### Step by step: matching a target density among crystals that contain iron

The task is to pick, from 12 crystals that contain iron, a crystal whose density is 11.2 g/cm³, give or take 0.2 g/cm³. Each candidate is calculated in turn with PET-OMat-S, using UPET.

We already know the mean atomic mass of every candidate. It is shown in the table below.

```
candidate           mean atomic mass (u)
CrFeOs2Sb6As2 (Cm)                   114
NbFe (CsCl type)                      74
NaHf2FeO6 (I-42m)                     53
SrCaTiFeO6 (F-43m)                    33
MnFe4Ni3Pt2 (Pm)                      84
Al3GaFe2 (C2)                         44
MnFeNi5Ir (Pmm2)                      75
FePdSi2 (P2_1)                        55
FePO4 (Pnma)                          25
FeCo3Ni3Pd2 (P31m)                    69
Mn3Fe2Ni5 (P4/mmm)                    57
Mn2FeCo5 (C2/m)                       58
```

Among crystals that contain iron, a higher mean atomic mass mostly goes together with a higher density, as earlier results show. This gives us a useful hint for choosing the next candidate.

1. To begin, we calculate FeCo3Ni3Pd2 and obtain a density of 9.6 g/cm³.
2. Since the value is too low, a crystal with a higher mean atomic mass is chosen next. This is MnFe4Ni3Pt2, with 84 u, and it gives 11.2 g/cm³.

This falls within the tolerance, so the search is complete after two runs, and this crystal is our answer.